**A hunt through crystals that contain niobium for a given maximum instantaneous d-shell moment**

Which of 10 crystals that contain niobium has a maximum instantaneous d-shell moment of 1.635 μB, within 0.004 μB? We calculate the maximum instantaneous d-shell moment for one candidate at a time, with PBEsol+DMFT in w2dynamics 1.1.5 on the bands of Quantum ESPRESSO 7.5. Before these calculations, the structures had been relaxed with r2SCAN. DMFT describes the paramagnet at 600 K. Earlier calculations supply one number per candidate: its maximum lasting d-shell moment. The table gives these numbers.

| candidate | structure | max. lasting moment of a d shell (μB) |
|---|---|---|
| ZrNbC2 | P-3m1 | 0.077 |
| HfTaNbRu3 | P4mm | 0.172 |
| NbPt2 | I4/mmm | 0.113 |
| TaNbCN | Pmm2 | 0.084 |
| NbAl | Cmmm | 0.057 |
| ZrNbN2 | P-6m2 | 0.048 |
| Ta3NbAl12 | Im-3m | 0.181 |
| NbGaPt | half-Heusler | 0.018 |
| TaNb3B4 | Pm-3m | 0.000 |
| Nb2V2Si4As3P | I4mm | 0.127 |

For crystals that contain niobium, earlier results point one way. When the maximum lasting d-shell moment is larger, the maximum instantaneous d-shell moment is mostly larger too. That helps decide which candidate to try. For Ta3NbAl12, the first candidate, the maximum instantaneous d-shell moment is 1.722 μB. That is too high. So the next crystal should have a smaller maximum lasting d-shell moment. We pick TaNbCN, with 0.084 μB. It gives 1.637 μB. The result is within the tolerance of the target value. This crystal is the answer.